**The density of crystals that contain silicon and the choice of a crystal**

The search covers 10 crystals that contain silicon, with a density of 12.174 g/cm³, within 0.300 g/cm³, as the aim. One candidate at a time is calculated with PBEsol in VASP.

Each candidate's mean atomic mass, known beforehand, is given below.

```
candidate              mean atomic mass (u)
Ti4Ni4Si3Ge (Pm)                      48.59
Ti5Ni2PdSi8 (Pm)                      42.99
V3Si (Fm-3m)                          45.23
WSiSe5 (I4mm)                         86.68
YNbSi4 (I4/mmm)                       49.03
LiAlSi (half-Heusler)                 20.67
Pt3RuSi3Ge (R3)                      105.40
HfSi (CsCl type)                     103.29
Si5GePb2 (Cm)                         78.43
CoRu2Si6 (P-3m1)                      47.73
```

Since earlier results for crystals that contain silicon mostly pair a higher mean atomic mass with a higher density, the search is steered accordingly.

Starting with LiAlSi, the result is 2.006 g/cm³. Since the result is too low, Pt3RuSi3Ge is taken next, with its higher mean atomic mass of 105.40 u. It gives 12.342 g/cm³. This is the crystal in question, and no further candidates need be examined.